At which strain along [001] under uniaxial stress does the minimum direct gap of BP (zinc blende) reach 3.253 eV, within 0.020 eV? We answer this with LDA calculations in Elk 10.4.9. We take the structures from an earlier relaxation with HSE06. We pick the answer from -2.4, -1.6, -0.8 and 0 %, because those are the only settings we can run.

Our first run uses 0 % and returns 3.394 eV.

Our first run sits at an extreme setting, and its value comes out too high. Only settings on one side remain, so we try -1.6 % next, which gives 3.219 eV.

The runs at -1.6 % and 0 % enclose the target, so we pick -0.8 % between them and obtain 3.307 eV.

The search ends without a match. The neighbouring settings -1.6 % and -0.8 % bracket 3.253 eV, yet both results miss the tolerance. -1.6 % comes closest at 3.219 eV, and linear interpolation between the two puts the target at about -1.29 %.